For ZnSiN2 (Pna2_1) we are looking for the biaxial strain in the (001) plane that gives a density of 4.96 g/cm³, with a tolerance of 0.01 g/cm³. The calculations use PBEsol+D3 in SIESTA. The list of possible settings is short: -0.5, 0, +0.5 and +1 %. Nothing outside that list can be run.

The first run is at 0 %, and it gives 4.93 g/cm³.

The value so far is too low. We know that stretching a crystal usually lowers its density, so the next setting should be on the side this points to. That is −0.5 %, and it gives 4.97 g/cm³. This is close enough to 4.96 g/cm³, and we can stop after two runs.